The question addressed here was at which pressure the mean nearest-neighbour distance of B4AsP2N (Amm2) would equal 1.757 Å to within 0.002 Å. It was answered with PBEsol calculations in VASP. The grid of settings comprised 0, 4, 8 and 12 GPa only.

At 0 GPa, the initial calculation yielded 1.790 Å. The result was too high. It is known that pressure usually brings the atoms closer together. The search therefore moved to 4 GPa, and this run gave 1.778 Å.

A linear estimate from the last two runs placed the target near 11.0 GPa, so the next run was made at 12 GPa, the closest available setting. It gave 1.758 Å. With this result inside the tolerance, the search ended.